Which of the films with (11-20) faces reaches a chosen ionisation energy

Among 11 films with (11-20) faces, we seek an ionisation energy of 5.965 eV, allowing a deviation of 0.100 eV. Calculations with SCAN in VASP 6.6.1 proceed one candidate at a time. The geometries rest on r2SCAN, with which we relax each crystal before the calculations reported here. For each candidate, the band gap is already known from previous calculations. The table collects these values.

| candidate | crystal structure | film | band gap (eV) |
|---|---|---|---|
| Ba2PCl(11-20) | R-3m | 9.2 Å | 1.494 |
| Cd2HgS3(11-20) | P3m1 | 8.3 Å | 1.577 |
| KSn2AsBr2(11-20) | P-6m2 | 8.3 Å | 0.767 |
| NaBeAs(11-20) | P6_3/mmc | 7.6 Å | 2.029 |
| GaInSb2(11-20) | R3m | 9.1 Å | 0.699 |
| CdHgS2(11-20) | R3m | 6.2 Å | 1.531 |
| CsCrS2(11-20) | R-3m | 7.3 Å | 0.874 |
| MgZnO2(11-20) | P3m1 | 9.8 Å | 2.529 |
| AlGa2Sb3(11-20) | P3m1 | 8.8 Å | 0.794 |
| MgCdTe2(11-20) | R3m | 11.4 Å | 2.112 |
| In2AsP(11-20) | R3m | 8.5 Å | 1.296 |

Within films with (11-20) faces, a crystal with a larger band gap mostly also has a higher ionisation energy, according to earlier results. The choice of the next candidate rests on this.

For CsCrS2(11-20), our first candidate, the calculation yields 3.247 eV.

The value lies below the target. We therefore choose MgZnO2(11-20), with a larger band gap of 2.529 eV, and obtain 5.915 eV.

With this crystal the search reaches its goal. It takes two runs in all.